# Tuning the lattice parameter c of Al3InO6 (R3) by share of Al replaced by Ga

This search aimed to find the share of Al replaced by Ga that brings the lattice parameter c of Al3InO6 (R3) to 13.359 Å, within 0.020 Å. All runs used MACE-MPA-0+D3(BJ) in MACE. Only the settings 0, 33.3, 66.7 and 100 % were available for the runs.

The first run, at 66.7 %, gave 13.670 Å. The value was above the target. Since the direction was not yet known, we tried 100 % next and got 13.753 Å. This moved away from the target. We went to the other side, to 0 %, and got 13.363 Å. This was within the tolerance, so the search ended after three runs.